Sought here is the strain along [1-100] under uniaxial stress at which TiNbAlC (P-3m1) attains a mean nearest-neighbour distance of 2.3092 Å, within 0.0005 Å, as calculated with PBEsol in SIESTA 5.4.2. At present, runs can be set up at -1.2, 0, +1.2 and +2.4 % only.

The first run, at +2.4 %, gives 2.3198 Å. So far the value is too high. Since stretching a crystal usually moves its atoms apart, the next setting lies on the side that corrects this, and +1.2 % gives 2.3191 Å. At 0 %, beyond the last setting in the same direction, the result is 2.3185 Å. Moving further in the same direction, to -1.2 %, yields 2.3090 Å. This lies within the tolerance, and the search ends here.